## Biaxial strain in the (001) plane as a control on the volume per atom of CdAs (Pbca)

Which biaxial strain in the (001) plane gives CdAs (Pbca) a volume per atom of 23.181 Å³, within 0.030 Å³, is the question here, and calculations with PBEsol in VASP 6.6.1 settle it. Only the settings -0.8, 0, +0.8 and +1.6 % enter the calculations, so the answer must come from among them.

The search starts at 0 %, where the result is 23.367 Å³. The value so far is too high. Since stretching a crystal usually gives it more volume, the search moves to -0.8 %, which gives 23.167 Å³. This meets the target of 23.181 Å³ within the tolerance, so no further runs are needed.